### Films that contain tantalum screened for a target density of states near the Fermi level

The task is to find, among 13 films that contain tantalum, a crystal with a density of states near the Fermi level of 0.910 states/eV per atom, within 0.020 states/eV per atom. Candidates are calculated one after another with PBEsol in the unnamed code. The table below lists the mean nearest-neighbour distance of every candidate, taken from earlier calculations.

| candidate | crystal structure | film | mean nearest-neighbour distance (Å) |
|---|---|---|---|
| TaMoO4(100) | Cmmm | 13.9 Å | 1.964 |
| Ta10NiRuW8(110) | – | 9 Å, Ni at the surface | 2.672 |
| Ti10Ta5Bi3Sb2(110) | – | 12 Å, Sb at the surface | 2.779 |
| TaGe2(0001) | P6_222 | 4.5 Å | 2.627 |
| TaW6(010) | Fmmm | 6.7 Å | 2.691 |
| Ta2Ni3(110) | P4/nmm | 8.9 Å | 2.481 |
| Ta2NbWMo2(010) | Cmm2 | 4.6 Å | 2.643 |
| Ta8Pt(100) | I4/mmm | 14.4 Å | 2.780 |
| Y4TaN5(110) | I4 | 5.3 Å | 2.176 |
| ZrTa2C3(10-10) | P-3m1 | 5.5 Å | 2.037 |
| TaSi3Ge2C2(11-20) | P3m1 | 8.4 Å | 2.034 |
| TaCu4Ag2Sn(100) | – | 9 Å, Ta at the surface | 2.617 |
| TaTeS(001) | I-4m2 | 5.2 Å | 2.511 |

Among films that contain tantalum, a larger mean nearest-neighbour distance has mostly been found together with a higher density of states near the Fermi level in earlier results. The search makes use of this.

1. The calculation for TaSi3Ge2C2(11-20), the first candidate, yields 0.305 states/eV per atom.
2. The result falls short of the target. The next candidate therefore has a larger mean nearest-neighbour distance: Ta8Pt(100) (2.780 Å), which gives 0.920 states/eV per atom.

With this value the target of 0.910 states/eV per atom is met within the tolerance, and this crystal is taken as the one sought.